Goal: among 9 crystals of space group R32, one with a minimum direct gap of 8.4 eV, within 0.1 eV. The minimum direct gap is calculated per candidate with HSE06@PBE in GPAW. The crystal structures were relaxed with PBE before these calculations. The following table gives the known mean atomic mass for each candidate.

```
candidate,mean atomic mass (u)
RbBe2BO3F2,22.3
CsBe2BO3F2,27.5
CO2,14.7
SrGeO3,41.6
LaLuAl2O6,46.4
KBe2BO3F2,17.1
Sr2SiCO6,31.1
NaBe2BO3F2,15.3
GeO2,34.9
```

For crystals of space group R32, earlier results link a higher mean atomic mass to a smaller minimum direct gap in most cases. The choice of candidates follows this rule.

1. For KBe2BO3F2, the first candidate, the calculation gives 7.8 eV.
2. We need a higher value and therefore a lower mean atomic mass. The next candidate, CO2 (14.7 u), yields 8.4 eV.

With this result the target of 8.4 eV is met, and the search among the crystals is complete.